Using PBEsol in the unnamed plane-wave code, we determine the pressure at which Lu2BiN (P4/nmm) attains a lattice parameter c of 8.57 Å, to within 0.02 Å. We compute this quantity only at 0, 2, 4 and 8 GPa.

Starting at 0 GPa, we obtain a value of 8.73 Å.

Because pressure usually shortens the lattice parameters and the present value is too high, we choose 4 GPa as the next setting. It gives 8.56 Å. This result lies within the tolerance, and the search ends.